We look for the biaxial strain in the (0001) plane that gives WMoSeS3 (P3m1) an in-plane stress of −2.168 GPa, to within 0.400 GPa. Each run is a PET-OMat-S+D3(BJ) calculation in UPET 0.3.1. We may pick from -1.6, -0.8, +0.8 and +1.6 %. No other setting can be run.

At −1.6 %, the first run gives −4.342 GPa.
Our value is too low. Because more stretching needs more tensile stress, the search moves toward +0.8 %. That run gives 2.007 GPa.
The linear estimate from the last two runs is −0.78 %. Nearest to that is −0.8 %, which gives −2.102 GPa.
This is within the tolerance. The search ends.